We want the mean nearest-neighbour distance of NiPd3Pt4Si8 (Pm) at 2.4069 Å, within 0.0005 Å. Calculations with r2SCAN in VASP tell us which biaxial strain in the (001) plane achieves this. Here the calculation accepts only a few settings, namely 0, +1, +2 and +3 %.

We begin at +3 %, which gives 2.4135 Å.

So far the result is too high. We know that stretching a crystal usually moves its atoms apart. This points us to +2 %, and the run there gives 2.4104 Å.

The last two runs, joined by a straight line, put the target at about +0.9 %. We take +1 % as the nearest setting and find 2.4067 Å.

This result meets the target within the tolerance, and the search ends.